I used LAK in VASP to find which of 12 crystals that contain cadmium reaches a volume per atom of 28.17 Å³. The tolerance was 0.80 Å³, and each run covered one candidate.

This table lists the known mean atomic mass of every candidate.

| candidate | structure | mean atomic mass (u) |
|---|---|---|
| CdHg2Te3 | P3m1 | 149.40 |
| Zn3CdSeS3 | Amm2 | 60.46 |
| CsCdCl3 | cubic perovskite | 70.33 |
| ZrCdN2 | R-3m | 57.91 |
| CdPt3 | Cu3Au type | 174.41 |
| Zn3CdO4 | P-4m2 | 46.57 |
| MgCdS2 | P4/mmm | 50.21 |
| BeCdSe2 | P-4m2 | 69.84 |
| Mg2CdPb | F-43m | 92.05 |
| CdHg3SeS3 | Amm2 | 111.17 |
| Mg3CdO4 | Pm-3m | 31.17 |
| Cd2TeSe | P3m1 | 107.85 |

I went by a trend seen in earlier results for crystals that contain cadmium. Those with a higher mean atomic mass mostly have a larger volume per atom. The first candidate is BeCdSe2. Its volume per atom comes out as 23.44 Å³. The result is below the target. I moved to a crystal with a higher mean atomic mass, Mg2CdPb with 92.05 u. It comes out at 25.97 Å³. From the last two runs, a linear estimate gives a mean atomic mass of roughly 111.36 u. CdHg3SeS3 has 111.17 u, the nearest of those left. The result is 28.31 Å³. So this is the crystal that meets 28.17 Å³.